## Which of the crystals that contain cadmium meets a maximum zone-centre phonon frequency without LO shift target

Question: which of 11 crystals that contain cadmium has a maximum zone-centre phonon frequency without LO shift of 253.6 cm⁻¹, within 10.0 cm⁻¹? The maximum zone-centre phonon frequency without LO shift is calculated for one candidate at a time with PBE in VASP 6.6.1.

Listed below, the mean atomic mass of every candidate, known beforehand.

| candidate | mean atomic mass (u) |
|---|---|
| CdPb2Se3 (P-3m1) | 127.29 |
| ZnCdO2 (R3m) | 52.45 |
| Y2CdSe4 (spinel) | 86.59 |
| Ca3CdF8 (Pm-3m) | 32.05 |
| MgCd2Te2S (Imm2) | 89.40 |
| Cd2SeS (P6_3mc) | 83.96 |
| CdTiO3 (R-3) | 41.65 |
| BeCdTeSe (Pmm2) | 82.00 |
| Cd5TeSe2S2 (I-4m2) | 91.17 |
| CdSnF6 (R-3) | 43.14 |
| MgCdAg2 (Heusler) | 88.11 |

Among crystals that contain cadmium, those with a higher mean atomic mass have mostly had a lower maximum zone-centre phonon frequency without LO shift in earlier results. The choice follows this trend.

1. For ZnCdO2, calculated first, the result is 513.1 cm⁻¹.
2. Since the value is above the target, MgCd2Te2S follows, with its higher mean atomic mass of 89.40 u. It gives 289.9 cm⁻¹.
3. A straight line through the last two results puts the target at a mean atomic mass of about 95.41 u. Nearest among those left: Cd5TeSe2S2 (91.17 u), giving 252.8 cm⁻¹.

That matches the target within tolerance. The search ends with this crystal.